Using the strain along [110] under uniaxial stress to bring the transverse strain of MgO (rock salt) to a wanted value

Problem: at which strain along [110] under uniaxial stress does the transverse strain of MgO (rock salt) reach 0.338 %, within 0.030 %? We answer this with CHGNet 0.3.0 calculations in the chgnet package. Calculations are available only at the following settings: -1.5, -0.75, +0.75 and +1.5 %.

The first run, at −0.75 %, gives 0.170 %.

Recall that a crystal that is stretched in one direction usually shrinks across it. The value so far being too low, the next run takes −1.5 %, and the result is 0.319 %.

With this result inside the tolerance, the search ends after two runs.